The density of HgTe (zinc blende) as a function of the share of Hg replaced by Mg

Using SIESTA 5.4.2 with WC, runs at several settings were made to find the share of Hg replaced by Mg at which the density of HgTe (zinc blende) is 7.303 g/cm³, within 0.200 g/cm³. Only the settings 0, 25, 50, 75 and 100 % were available for the runs.

The first run, at 0 %, gives 7.828 g/cm³.

Run one used an end setting and came out too high. That leaves settings on one side only. Next is 25 %, which gives 6.809 g/cm³.

Neither 0 % nor 25 % meets the tolerance, although the target of 7.303 g/cm³ lies between their results and the two settings are neighbours. The closest result is 6.809 g/cm³, from 25 %. Drawing a straight line between both results gives about 13 % for the target.